A wanted ionisation energy among films that contain lead

Which of these 12 films that contain lead has an ionisation energy of 5.57 eV, within 0.06 eV? I calculate the ionisation energy one candidate at a time, with PBEsol in the unnamed plane-wave code.

I start from the band gaps calculated earlier for each candidate.

| candidate | crystal structure | film | band gap (eV) |
|---|---|---|---|
| GePbSe2(110) | – | 9 Å, Ge at the surface | 0.578 |
| GePb2C(11-20) | R3m | 4.0 Å | 0.482 |
| Cd4PbS5(010) | C2/m | 3.9 Å | 1.794 |
| SrPbF4(110) | – | 8 Å, Pb at the surface | 4.394 |
| Pb2TeSe(001) | C2/m | 21.8 Å | 0.423 |
| PbSbS2Br(100) | C2/m | 20.5 Å | 0.717 |
| RbPb2AsBr2(11-20) | P-6m2 | 8.6 Å | 0.711 |
| Pb2Bi2Te5(010) | Cm | 12.7 Å | 0.840 |
| CdPbTe2(11-20) | R-3m | 9.0 Å | 0.522 |
| SiGe2Pb(11-20) | P3m1 | 10.4 Å | 0.233 |
| CaPbH4(100) | Pmn2_1 | 9.0 Å | 0.722 |
| Pb4TeSe2S(110) | P4mm | 9.2 Å | 0.471 |

I rely on a trend seen in earlier results for films that contain lead: a larger band gap usually means a higher ionisation energy.

The first calculation, for CaPbH4(100), gives 3.17 eV. That is below the target. Next is SrPbF4(110), with a larger band gap of 4.394 eV. Result: 6.17 eV. That is above the target. Next is Cd4PbS5(010), with a smaller band gap of 1.794 eV. Result: 5.53 eV. This is the crystal I was looking for.